# Band gap as a selection criterion for crystals of 5 elements

This section describes a search among 12 crystals of 5 elements for one whose band gap equals 1.970 eV, within 0.100 eV. Each candidate is calculated individually with LDA in Quantum ESPRESSO 7.5. Values of the formation energy from earlier calculations are available for each candidate and are shown in the table below.

```json
[
  {"candidate": "BaSrHfTiO6", "structure": "Pmm2", "formation energy (eV/atom)": -3.64},
  {"candidate": "Ba2GaFeO4F2", "structure": "I4/mmm", "formation energy (eV/atom)": -2.68},
  {"candidate": "BaNaZrNbO6", "structure": "F-43m", "formation energy (eV/atom)": -3.24},
  {"candidate": "Zr3HfTe2S2O4", "structure": "P1", "formation energy (eV/atom)": -2.49},
  {"candidate": "MnZn6Be6FeCo2", "structure": "I-42m", "formation energy (eV/atom)": -0.03},
  {"candidate": "BaNaZrTaO6", "structure": "F-43m", "formation energy (eV/atom)": -3.32},
  {"candidate": "BaZrSnPbO6", "structure": "Pmm2", "formation energy (eV/atom)": -2.69},
  {"candidate": "Sr3Ga3SiGe2H3", "structure": "R3", "formation energy (eV/atom)": -0.58},
  {"candidate": "BaSrZnMoO6", "structure": "R-3m", "formation energy (eV/atom)": -2.72},
  {"candidate": "Ba2GaInO4F2", "structure": "I4/mmm", "formation energy (eV/atom)": -2.77},
  {"candidate": "Ba2Ca2Hf3TiO12", "structure": "P-4", "formation energy (eV/atom)": -3.67},
  {"candidate": "KNaNbSbO6", "structure": "F-43m", "formation energy (eV/atom)": -2.36}
]
```

Among crystals of 5 elements, a higher formation energy has mostly been found together with a smaller band gap in earlier results, and the search is directed accordingly. BaSrHfTiO6 is taken as the first candidate. The calculated band gap is 2.542 eV. This is too high, so a crystal with a higher formation energy is chosen next: BaNaZrNbO6, with a formation energy of −3.24 eV/atom. It gives 2.352 eV. A linear estimate from the two most recent results puts the target near a formation energy of −2.44 eV/atom. The nearest remaining candidate is Zr3HfTe2S2O4 (−2.49 eV/atom), which yields 1.401 eV. On a linear estimate from the last two results, the target corresponds to a formation energy of about −2.94 eV/atom. The candidate nearest to this is Ba2GaInO4F2, at −2.77 eV/atom, and the calculation gives 1.405 eV. After four runs, the workflow stops with no result in the required range. The selection rule, applied to the values computed so far, indicates a formation energy between −3.24 eV/atom and −2.77 eV/atom for the wanted crystal. None of the candidates not yet computed lies in this range. The value closest to it is 2.352 eV, obtained for BaNaZrNbO6.